At which biaxial strain in the (001) plane does the mean nearest-neighbour distance of ThNi2Ge2 (I4/mmm) reach 2.5484 Å, within 0.0006 Å? Calculations with SevenNet-l3i5 in SevenNet 0.13.0 answer this. The settings available for runs are -0.75, 0, +0.75 and +1.5 %, and no others.

At 0 %, the first run yields 2.5547 Å. So far the result is too high. Since stretching a crystal usually moves its atoms apart, the next run uses −0.75 %. The result is 2.5486 Å. The tolerance is met, so the search ends. It took two runs in total.